The question here is which of 11 films that contain hafnium has an electron affinity of 1.737 eV, within 0.090 eV. The electron affinity is calculated with HSE06 in the unnamed code, one candidate at a time. The structures used here are not relaxed with the same method. They were relaxed earlier with PBEsol.

Earlier calculations give the band gap for every candidate, as shown in the following table.

| candidate | crystal structure | film | band gap (eV) |
|---|---|---|---|
| La2MgHfSO5(11-20) | – | 11 Å, S at the surface | 4.229 |
| HfSiC2(11-20) | – | 10 Å, Hf at the surface | 1.485 |
| La2MgHfO6(11-20) | – | 11 Å, O at the surface | 5.180 |
| HfO2(110) | – | 11 Å, O at the surface | 5.204 |
| KLaHf2O6(100) | I-42m | 11.4 Å | 5.272 |
| HfVO4(001) | P2_1 | 5.0 Å | 2.051 |
| Hf2SO3(110) | – | 11 Å, S at the surface | 0.547 |
| Sr2ZrHfO6(100) | I4/m | 8.6 Å | 5.067 |
| La2MgHfSeO5(11-20) | – | 11 Å, Se at the surface | 3.762 |
| HfTiCo2Sb2(11-20) | R3m | 6.3 Å | 0.522 |
| HfTiO4(001) | P2/c | 10.1 Å | 3.812 |

Among films that contain hafnium, a larger band gap has mostly gone with a smaller electron affinity in earlier results. We use this to pick the next candidate. First we calculate La2MgHfSO5(11-20), which gives 3.479 eV. The value is too high, which points to a larger band gap. The next choice, KLaHf2O6(100) at 5.272 eV, yields 1.590 eV. Drawing a straight line through the last two results, we expect the target near a band gap of 5.191 eV. La2MgHfO6(11-20), with 5.180 eV, is the nearest remaining candidate and gives 1.545 eV. The result for La2MgHfO6(11-20) moved away from the target, against the rule of thumb, so the band gap is not all that counts. The search continues. Since the value falls short of the target, Sr2ZrHfO6(100) was taken next because of its smaller band gap of 5.067 eV. The result is 1.774 eV. That matches the target of 1.737 eV, so this crystal is the one sought.